Using PBEsol in VASP 6.6.1, we search for the pressure at which the elastic constant C33 of MoP (WC type) comes to 549.7 GPa, allowing a deviation of 3.0 GPa. Our calculations admit no settings other than 0, 2, 4, 6 and 8 GPa.

A first calculation at 0 GPa returns 517.8 GPa. An extreme setting starts the search, and its result falls short of the target. This leaves candidates on one side only. Among them, 2 GPa comes next and gives 531.4 GPa. A straight line through the last two runs reaches the target at about 4.7 GPa. The nearest available setting is 4 GPa, and it gives 544.8 GPa. We continue in the same direction, since the last step does not go far enough, and run at 8 GPa. This gives 570.9 GPa. The target lies between the results at 4 GPa and at 8 GPa, so we run next at 6 GPa, between the two. It gives 557.9 GPa. The target 549.7 GPa falls between the results for 4 GPa and 6 GPa, which neighbour each other among the settings. Since neither result lies within the tolerance, the search ends with 4 GPa as the closest setting, at 544.8 GPa. A straight line between the two results reaches the target near 4.7 GPa.